Searching crystals that contain aluminium for a chosen band gap

The question is which of 8 crystals that contain aluminium has a band gap of 0.6 eV, within 0.1 eV. We calculate the band gap one candidate at a time, with rSCAN in VASP. Before these calculations, the structures had been relaxed with a different method, r2SCAN. Each candidate's mean atomic mass is known in advance. Here they are.

| candidate | structure | mean atomic mass (u) |
|---|---|---|
| SrTiAl2O6 | P4/mmm | 29 |
| AlIn2SbP2 | P3m1 | 73 |
| AlIn5SbAs3N2 | P1 | 81 |
| AlIn2P3 | P3m1 | 58 |
| AlAg | P-3m1 | 67 |
| Ga3AlN4 | P3m1 | 37 |
| AlGaIn6S8 | Amm2 | 65 |
| ZnAl4CdO8 | F-43m | 30 |

Among crystals that contain aluminium, a higher mean atomic mass has mostly gone with a smaller band gap in earlier results. We use this to decide which candidate to try.

Our first choice is AlIn2P3. The result is 1.7 eV. Too high. The next candidate, AlIn2SbP2, has a higher mean atomic mass of 73 u and gives 0.6 eV. So this is the crystal in question, and no further candidates need to be checked.